# Finding the pressure that gives LaRu3Pb2 (P6/mmm) the wanted density

For LaRu3Pb2 (P6/mmm), the density is to be brought to 11.157 g/cm³, within 0.020 g/cm³, by varying the pressure. Calculations with SevenNet-l3i5 in SevenNet supply the values. No setting other than 0, 1.5, 3 and 6 GPa is available for a run.

Starting at 0 GPa, the calculation returns 11.019 g/cm³.

The current result is too low, and pressure raises the density. This points to 3 GPa as the next setting. The run there gives 11.271 g/cm³.

A linear estimate from the last two results puts the target near 1.6 GPa. The closest setting available, 1.5 GPa, gives 11.148 g/cm³.

With the target at 11.157 g/cm³, the result falls within the tolerance. The search therefore stops.